## Screening crystals with the Heusler structure for transverse speed of sound

We seek, among 12 crystals with the Heusler structure, a crystal whose transverse speed of sound is 4.154 km/s to within 0.080 km/s. Each candidate is calculated in turn using PET-OMat-S in UPET.

The table lists the volume per atom of every candidate, taken from earlier calculations.

```
candidate  volume per atom (Å³)
Li2LaPb                    22.7
AlGaRu2                    13.7
TiAl2Pt                    15.2
Ta2VOs                     15.9
Al2CoRu                    12.6
LuMnRh2                    16.3
Li2InPb                    21.0
Li2TiAl                    14.9
AlGaCo2                    11.8
ScTaRu2                    16.1
FeRu2Pb                    15.9
MnAlFe2                    11.5
```

Among crystals with the Heusler structure, a larger volume per atom mostly goes with a lower transverse speed of sound, according to earlier results. The search uses this rule.

Start with TiAl2Pt. The result is 2.238 km/s. The result falls short of the target. We therefore choose MnAlFe2, whose volume per atom is smaller (11.5 Å³), and obtain 4.193 km/s. This crystal is the one sought, and the search ends.